At which share of Se replaced by S does the volume per atom of InSe (R3m) reach 26.2 Å³, within 0.2 Å³? Calculations with PBE+D3(BJ) in VASP should answer this. Keep in mind that runs are restricted to 0, 25, 50, 75 and 100 %.

We start at 50 % and get 27.8 Å³.

The value is above the target. To see which way the setting acts, we try 25 % and get 28.5 Å³.

That step went the wrong way, so the next run is on the other side, at 75 %. It gives 27.0 Å³.

The last step helped but fell short, so we go on to 100 %, which gives 26.2 Å³.

This meets the target, and we stop.